The density of K3Au3Sb2 (R-3m) as a function of share of K replaced by Na: locating a target value

Aim of this experiment: find the share of K replaced by Na that brings the density of K3Au3Sb2 (R-3m) to 6.625 g/cm³ (tolerance 0.040 g/cm³). Method: PBE, as implemented in SIESTA 5.4.2. Keep in mind that calculations are possible at 0, 33.3, 66.7 and 100 % and at no other settings.

At 100 %, the first calculation gives 7.375 g/cm³. The first run used a setting at one end of the available range, and its result came out too high. Only settings on one side are left to try, so the next run uses 33.3 %. It gives 6.613 g/cm³. Since this value is within the tolerance, we stop here, after two runs. Between the runs, an interpolation puts the exact target of 6.625 g/cm³ near 34.4 %.